**Finding the strain along [0001] under uniaxial stress that gives TiMoC2 (R-3m) the volume per atom we want**

At what strain along [0001] under uniaxial stress does the volume per atom of TiMoC2 (R-3m) reach 10.34 Å³, to within 0.01 Å³? In this example we answer that question with r2SCAN calculations in VASP. Runs are possible at -1.2, 0, +1.2 and +2.4 %, and at no other settings in between or beyond these.

A first run at 0 % returns 10.20 Å³. At the moment the value is too low. It helps to recall that stretching a crystal usually gives it more volume. Following this, we choose +1.2 %, and the result is 10.27 Å³. If we draw a straight line through the last two results, it meets the target at roughly +2.4 %. We therefore run at +2.4 %, the closest available setting, and get 10.34 Å³. The result is close enough to the target value of 10.34 Å³, so no further runs are needed.